In this protocol the biaxial strain in the (0001) plane is varied until the in-plane stress of ScN (P6_3/mmc), calculated with optB88-vdW in CP2K, matches -4.147 GPa within 0.600 GPa. The setup permits computations at -1.5, -0.75, +0.75 and +1.5 %, and no further settings are included in the series.

The first run, at +1.5 %, gives 4.713 GPa. As the current result is too high and more stretching needs more tensile stress, the search continues on the side this indicates, with +0.75 %. That run gives 2.464 GPa. From a straight line through the last two points, the target should lie at about -1.45 %. The closest setting that can be used is -1.5 %, which yields -5.647 GPa. A linear estimate based on the two latest runs puts the target near -1.08 %. Running at -0.75 %, the nearest available setting, we obtain -2.698 GPa. No available setting meets the tolerance. The target of -4.147 GPa lies between the results for the neighbouring settings -1.5 % and -0.75 %, but neither comes close enough. The closer of the two is -0.75 %, with -2.698 GPa, and a straight line between the two results reaches the target at about -1.12 %.

For reference, all runs are summarized below in the order in which they were made.

```
strain (%)  in-plane stress (GPa)
1.5                         4.713
0.75                        2.464
-1.5                       -5.647
-0.75                      -2.698
```